This page follows a search among 9 crystals of space group P2/m for a maximum zone-centre phonon frequency without LO shift of 565.99 cm⁻¹, within 10.00 cm⁻¹. Each candidate gets its own PET-OMAD-S calculation in UPET.

The following table gives the mean nearest-neighbour distance of the candidates, taken from earlier calculations.

```
candidate   mean nearest-neighbour distance (Å)
HfPd2PtGe2                               2.6306
YIn5N6                                   2.3134
Li2ScTaS4                                2.5144
Mg2ZnCu3S6                               2.3895
Zn3Ga3Pt4                                2.5144
Li2ScTaSe4                               2.6375
Li2ScTaTe4                               2.8314
Al3Cu2Ag                                 2.5907
TaW3O8                                   1.9749
```

Earlier results for crystals of space group P2/m show that those with a larger mean nearest-neighbour distance mostly have a lower maximum zone-centre phonon frequency without LO shift. We use this to guide the choice.

For TaW3O8, the first candidate, we get 730.30 cm⁻¹. Since the value is too high, we try YIn5N6, which has a larger mean nearest-neighbour distance (2.3134 Å). It gives 560.97 cm⁻¹. That makes this crystal the one we want, and we stop here.